The question is at which pressure the band gap of ZnO (zinc blende) comes to 0.637 eV, within 0.005 eV. It was answered by calculations with PBEsol using FLEUR. The settings available for the runs are limited to 0, 3, 6, 9 and 12 GPa.

At 0 GPa, the first calculation yielded 0.614 eV. Since the first run, at the outermost setting, gave too low a value, only one direction was left open. Accordingly, 3 GPa was examined next, and 0.640 eV was obtained. The target of 0.637 eV was thus met within the tolerance, and no further runs were made.